### Which of the selenium-doped crystals reaches the wanted substitution energy

Task: among 13 selenium-doped crystals, find one whose substitution energy is 3.5 eV, within 0.2 eV. The substitution energy comes from r2SCAN calculations in the unnamed code, done one at a time.

The table below gives the distance to the site's neighbours of every candidate, taken from earlier calculations.

```
candidate	crystal structure	defect	mean distance to neighbours (Å)
Zr3Hf2S10	–	Se-doped, sheet, cell of 30 atoms	2.69
GaB5As6	Cm	Se-doped, cell of 36 atoms	2.15
MgGeAs2	I-42d	Se-doped, cell of 32 atoms	2.63
Sc2O3	C2/m	Se-doped, cell of 45 atoms	2.51
Ba2LaTaO6	R-3	Se-doped, cell of 30 atoms	2.70
TiAl2O5	Cmcm	Se-doped, cell of 48 atoms	2.36
ZnAg2SiS4	Pc	Se-doped, cell of 32 atoms	2.52
YN	rock salt	Se-doped, cell of 54 atoms	2.66
SiB3	Imma	Se-doped, cell of 64 atoms	2.07
Ge3N4	P6_3/m	Se-doped, cell of 42 atoms	1.99
AuSnSb	P2_13	Se-doped, cell of 24 atoms	2.76
Nb4As3P	C2	Se-doped, cell of 32 atoms	2.61
InAs	rock salt	Se-doped, cell of 32 atoms	2.89
```

Among selenium-doped crystals, a larger distance to the site's neighbours mostly goes with a lower substitution energy, according to earlier results. The search uses this as a guide.

For a start, Se-doped AuSnSb is taken. Its substitution energy is −0.4 eV. Too low. The search moves to a smaller distance to the site's neighbours and takes Se-doped TiAl2O5 (2.36 Å). Its result is 5.9 eV. A straight line through the last two results reaches the target at a distance to the site's neighbours near 2.51 Å. Next is Se-doped Sc2O3, closest at 2.51 Å, which gives 5.7 eV. Since the value is too high, Se-doped Ba2LaTaO6 is chosen next for its larger distance to the site's neighbours, 2.70 Å. It gives 3.5 eV. The result meets the target value 3.5 eV. This crystal is the one sought, found after four runs.